## Screening crystals that contain hafnium by minimum direct gap

Target: minimum direct gap of 4.38 eV, tolerance 0.20 eV, among 13 crystals that contain hafnium. Minimum direct gap is computed per candidate, using HSE06@PBE in GPAW 26.7.0. Before this step, each structure was relaxed with PBE+D3(BJ). Mean atomic mass, already available, per candidate:

| candidate | structure | mean atomic mass (u) |
|---|---|---|
| ZrHf3Se8 | P-3m1 | 104.9 |
| HfI2F2 | Cmmm | 94.1 |
| ZrHfI8 | P2 | 128.5 |
| Zr3HfSe8 | Pmm2 | 90.3 |
| HfSnSe4 | C2/m | 102.2 |
| ZrHfF8 | C222 | 42.2 |
| HfBrN | Pmmn | 90.8 |
| HfSn2Se6 | C2/m | 98.9 |
| HfS2 | Pa-3 | 80.9 |
| ZrHf3S8 | P2/m | 73.6 |
| ZrHfBr8 | P2 | 90.9 |
| HfCl2F2 | Cmmm | 57.5 |
| ZrHfBr4Cl4 | P2 | 73.1 |

Guide for the selection: in earlier results for crystals that contain hafnium, mean atomic masses and minimum direct gaps mostly move in opposite directions.

1. Starting point ZrHf3S8, result 1.86 eV.
2. The result is below target, so ZrHfF8, with a lower mean atomic mass of 42.2 u, is next. It gives 8.47 eV.
3. The last two points, joined by a straight line, reach the target at mean atomic mass ≈ 61.6 u. Next HfCl2F2 (57.5 u): 4.96 eV.
4. The result is above target, so ZrHfBr4Cl4, with a higher mean atomic mass of 73.1 u, is next. It gives 4.37 eV.

This crystal meets the target within tolerance. The search stops here.